A formation energy of −0.549 eV/atom, within 0.100 eV/atom, is sought among 11 crystals that contain ruthenium. Candidates are calculated one after another with r2SCAN in the unnamed plane-wave code.

The table lists the candidates with their known mean atomic mass.

```
candidate           mean atomic mass (u)
LuRuB4 (Pbam)                      53.21
Al3NiIrRu (P4mm)                   72.15
RuBiO3 (R3c)                       71.61
Sr2ZrRuO6 (I4/m)                   46.35
TiAl6Ru3 (Amm2)                    51.30
Sr2TiRuO6 (Fm-3m)                  42.02
HfRu (CsCl type)                  139.78
Al2Cu3Ru3 (R-3m)                   68.48
FeRu2Pb (Heusler)                 116.30
Ti3Ru2W (P4/mmm)                   88.26
Ba2TiRuO6 (P4/mmm)                 51.96
```

In crystals that contain ruthenium, the mean atomic mass and the formation energy mostly rise together, as earlier results show. Those with a higher mean atomic mass thus tend to have a higher formation energy. This guided the search.

1. The search starts with FeRu2Pb. The result is 0.262 eV/atom.
2. This exceeds the target. Ti3Ru2W is chosen next, since its mean atomic mass of 88.26 u is lower. The result is −0.542 eV/atom.

This crystal is therefore the one sought.